Crystals of two elements: looking for a given density

We are looking for a crystal among 8 crystals of two elements whose density is 9.0 g/cm³, give or take 0.3 g/cm³. Each candidate is calculated separately with PBEsol+D3(BJ)+ATM in GPAW. Before starting, here is the mean atomic mass of every candidate, taken as known.

| candidate | structure | mean atomic mass (u) |
|---|---|---|
| MgS3 | Pmm2 | 30.12 |
| PtMo3 | Cu3Au type | 120.73 |
| Ni3Si | Cu3Au type | 51.04 |
| PtMo | WC type | 145.52 |
| ZrC | rock salt | 51.62 |
| ZnO | wurtzite | 40.69 |
| GaN | zinc blende | 41.87 |
| HfB2 | P6/mmm | 66.70 |

We can use a trend from earlier results here. For crystals of two elements, those with a higher mean atomic mass mostly also have a higher density.

The search begins with GaN. Its density is 6.0 g/cm³. We are below the target. The next crystal, HfB2, has a higher mean atomic mass (66.70 u) and gives 11.5 g/cm³. The last two results give a linear estimate of about 55.41 u for the mean atomic mass. Of the crystals still left, ZrC is closest at 51.62 u. Its result is 6.9 g/cm³. After three runs, the search ends without a match. Going by the results so far and the rule we used to choose candidates, the crystal we want should have a mean atomic mass between 51.62 u and 66.70 u, but none of the untried candidates falls in that range. The closest result was the one for ZrC, at 6.9 g/cm³.